### Biaxial strain in the (001) plane needed for a chosen mean nearest-neighbour distance in AlB3As4 (P-43m)

The aim here is to find the biaxial strain in the (001) plane at which AlB3As4 (P-43m) has a mean nearest-neighbour distance of 2.127 Å, give or take 0.002 Å. Each run uses MACE-MPA-0 in MACE. For this, the options are -4.5, -3, -1.5 and 0 %, with nothing outside that list.

The search opens with a run at 0 %. The result is 2.160 Å. The current value is too high. It is known that stretching a crystal usually moves its atoms apart, so -3 % is the sensible next setting. It gives 2.136 Å. The last two runs, joined by a straight line, suggest about -4.1 %. At -4.5 %, the nearest setting on offer, the result is 2.126 Å. The run at -4.5 % gives 2.126 Å and meets the target. The search took three runs in total.